MACE-MPA-0+D3(BJ) calculations in MACE locate the pressure that gives Al4Te2SeS (P3m1) a lattice parameter c of 15.50 Å, within 0.04 Å. We can run calculations only at 0, 2, 4 and 8 GPa.

The search begins at 2 GPa, which gives 15.66 Å. The current result is too high, and pressure usually shortens the lattice parameters. The search therefore tries 8 GPa next and obtains 15.35 Å. The linear estimate from the last two runs puts the target near 5.1 GPa. We run the closest setting, 4 GPa, and get 15.48 Å. That result meets the tolerance, and the search ends after three runs.